The aim is to find, among 12 crystals of four elements, a crystal whose band gap is 4.9 eV within 0.2 eV. We calculate one candidate after another, using HSE06@PBE in GPAW. The calculations start from structures that had already been relaxed with PBEsol. The mean atomic mass needs no new calculation. The values for all candidates are these:

| candidate | mean atomic mass (u) |
|---|---|
| MgZnPb3Te5 (Cm) | 135 |
| Ba2YTaF12 (C222) | 48 |
| LuYAl2O6 (P4/mmm) | 41 |
| ZnGeSn2O6 (R3) | 47 |
| Ba3SrSn4O8 (P1) | 69 |
| LaYNb2O8 (P2) | 45 |
| Rb8GeSnS8 (F-43m) | 63 |
| Ga4SbAsP2 (Pmm2) | 67 |
| La2YTaO7 (Cmmm) | 60 |
| HfWN2O2 (Pc) | 70 |
| SrLiGaP2 (I-4m2) | 45 |
| ZnInPS (R3m) | 61 |

To choose the next candidate, we rely on a trend seen in earlier results for crystals of four elements: a higher mean atomic mass mostly comes with a smaller band gap. The first candidate is LaYNb2O8, and its band gap comes out as 5.3 eV. To bring the result down, we choose Ba2YTaF12, whose mean atomic mass is higher at 48 u. The calculation gives 7.4 eV. Ba2YTaF12 takes us further from the target, which the rule of thumb does not predict. The mean atomic mass alone does not decide the outcome, so the search goes on. To bring the result down, we choose HfWN2O2, whose mean atomic mass is higher at 70 u. The calculation gives 2.0 eV. The straight line through the last two results meets the target at a mean atomic mass of about 58 u, so La2YTaO7, with 60 u, comes next. It gives 4.9 eV. La2YTaO7 meets the target with 4.9 eV, after four runs.